Pressure required for a target minimum direct gap in RbPbI2Br (P4/mmm)

Calculations with r2SCAN in VASP determine the pressure at which the minimum direct gap of RbPbI2Br (P4/mmm) comes to 1.178 eV, within 0.040 eV. Geometries were taken from a prior relaxation with PBEsol. The available settings are limited to 0, 1, 2, 3 and 4 GPa.

A first calculation at 0 GPa yields 1.571 eV. With the extreme setting, the first result was too high. The search therefore continued on the one remaining side with 1 GPa, which gave 1.369 eV. By a straight line through the two latest values, the target lies at about 1.9 GPa. At 2 GPa, the nearest setting, the result is 1.184 eV. This lies within the tolerance of the target, so the search ends.